What strain along [0001] under uniaxial stress puts the mean nearest-neighbour distance of GaInCu2O4 (P-6m2) at 1.9226 Å? Within 0.0010 Å is good enough. We try settings one by one with PBE in the unnamed plane-wave code. The choices are -0.75, 0, +0.75 and +1.5 %. Those are the only settings we can run.

First run: +0.75 %. Result: 1.9300 Å.
Our value is too high. Because stretching a crystal usually moves its atoms apart, the next step is 0 %. It gives 1.9225 Å.
This one is within the tolerance. So we are finished. It took two runs.